**The shear modulus across crystals with the bcc structure and the choice of a candidate**

The aim of this numerical experiment is to find, among 12 crystals with the bcc structure, one whose shear modulus is 37.7 GPa within 5.0 GPa. The shear modulus is calculated with MACE-MPA-0 in MACE, one candidate at a time. For each candidate, the mean nearest-neighbour distance is already known from previous calculations, as the table shows.

```
candidate	mean nearest-neighbour distance (Å)
Mo	2.7290
W	2.7494
Ta	2.8740
Rb	4.8609
Na	3.6233
Mg	3.0879
V	2.5802
Mn	2.4259
Cr	2.4813
Sr	4.1277
Li	2.9702
Fe	2.4912
```

Among crystals with the bcc structure, a larger mean nearest-neighbour distance has in earlier results mostly gone together with a lower shear modulus. The search uses this to decide which candidate to try.

The first candidate is Cr, for which the shear modulus comes out as 136.6 GPa.

The result is above the target, so we continue with Na, a candidate with a larger mean nearest-neighbour distance (3.6233 Å), and obtain 2.6 GPa.

By a straight line through the last two results, the target lies near a mean nearest-neighbour distance of 3.3242 Å. Mg comes closest among the rest (3.0879 Å) and gives 11.6 GPa.

To raise the value toward the target, a crystal with a smaller mean nearest-neighbour distance is chosen next: W, at 2.7494 Å, which gives 150.8 GPa.

The straight line through the last two results hits the target near 3.0244 Å in mean nearest-neighbour distance. Of the crystals left, Li is nearest, with 2.9702 Å. It comes out at 8.6 GPa.

From the last two results on a straight line, the target lies at about 2.9250 Å in mean nearest-neighbour distance. The run on Ta (2.8740 Å) gives 34.3 GPa.

The crystal therefore matches the target within the tolerance and is the one the search was looking for.